Controlling the volume per atom of HfN (NiAs type) through the strain along [0001] under uniaxial stress

A search was made for the strain along [0001] under uniaxial stress at which the volume per atom of HfN (NiAs type) equals 11.74 Å³ to within 0.01 Å³, using PBE as implemented in VASP. Calculations are available only at -1.6, -0.8, 0, +0.8 and +1.6 %, so the search is confined to these settings.

The value obtained at -0.8 %, the starting point, is 11.62 Å³. Because stretching a crystal usually gives it more volume, a result that is too low points to the side of the range where 0 % lies, and the run at that setting gave 11.68 Å³. A straight line through the last two results reaches the target at about +0.80 %. The nearest available setting is +0.8 %, which gives 11.74 Å³. That result falls within the tolerance, which brought the search to an end.